For AlGaNi6 (P4/mmm) I look for the biaxial strain in the (001) plane that brings the in-plane stress to -7.521 GPa within 0.600 GPa. The runs are PET-OMat-S calculations done in UPET. Only the settings -3, -1.5, +1.5 and +3 % are open to calculation.

A first calculation at -1.5 % yields -3.407 GPa. The value so far is too high. Since more stretching needs more tensile stress, I move to -3 %, which gives -7.747 GPa. With this value inside the tolerance, the search is complete after two runs. The runs, interpolated, place the exact value -7.521 GPa near -2.92 %.